The question is at which pressure the change in volume per atom of TiNbGe2 (Cmmm) reaches -4.25 %, within 0.30 %. I approached it with r2SCAN calculations in VASP. The available settings are limited to 2.5, 5, 7.5 and 10 GPa, so the answer has to be taken from among these.

At 5 GPa, the calculation gives -3.36 %.

Too high, but with only one run the direction is unknown. A run at 10 GPa gave -6.19 %.

Drawing a straight line through the two most recent points puts the target near 6.6 GPa, so the next run is at 7.5 GPa, the closest setting available, and it yields -4.83 %.

Neither 5 GPa nor 7.5 GPa gives a result within the tolerance, although the target of -4.25 % lies between their results and the two are neighbouring settings. The search therefore ends with no match. The better of the two is 7.5 GPa, at -4.83 %, and a straight line between the results would meet the target near 6.5 GPa.